I want to find the shear strain between [001] and [110] at which the band gap of BaZrO3 (cubic perovskite) reaches 3.152 eV, within 0.006 eV, using PBE calculations in VASP. The settings open to me are 0, +0.75, +1.5 and +2.25 %, and nothing else.

At 0 % the result is 3.170 eV.

My starting point was already at the end of the range, and the result there was too high. That leaves only one direction to go, so the next run was +1.5 %, which gave 3.106 eV.

The linear estimate from the last two runs is about +0.42 %. I used +0.75 %, the closest setting, and got 3.139 eV.

End of search, no setting found. The results for the neighbouring settings 0 % and +0.75 % bracket 3.152 eV, yet both miss the tolerance. Best is +0.75 %, giving 3.139 eV. By linear interpolation the target would sit near +0.44 %.

I list every run so far below, in the order in which it was made.

```
strain (%),band gap (eV)
0,3.170
1.5,3.106
0.75,3.139
```